Which of 9 crystals of space group Imm2 has a minimum direct gap of 1.5 eV, within 0.1 eV? We answer this by calculating the minimum direct gap of one candidate after another with SCAN+rVV10 in VASP 6.6.1. Earlier calculations provide the volume per atom of each candidate, listed as follows.

| candidate | volume per atom (Å³) |
|---|---|
| ZnCd2SeS2 | 24.01 |
| MgCd2SeS2 | 25.16 |
| Al2GaAs3 | 22.68 |
| ZnCd2Te3 | 32.08 |
| Al2GaN3 | 10.66 |
| Al2GaP3 | 20.27 |
| Cd2HgSeS2 | 26.22 |
| Al2GaSb3 | 28.99 |
| Cd2HgTe3 | 34.20 |

The choice of candidates follows a trend from earlier results for crystals of space group Imm2: a larger volume per atom mostly comes with a smaller minimum direct gap.

The first candidate is Al2GaN3, with a calculated minimum direct gap of 3.8 eV.

Since the result exceeds the target, the next candidate has a larger volume per atom. This is Cd2HgSeS2 (26.22 Å³), which gives 0.5 eV.

From the last two results, a linear estimate suggests a volume per atom of about 21.50 Å³. Among the remaining crystals, Al2GaAs3 (22.68 Å³) is closest, and its value is 1.8 eV.

A straight line through the two most recent results meets the target at a volume per atom near 23.50 Å³. The nearest remaining candidate, ZnCd2SeS2 with 24.01 Å³, gives 1.5 eV.

With a result matching 1.5 eV, this crystal is the one sought, identified after four runs.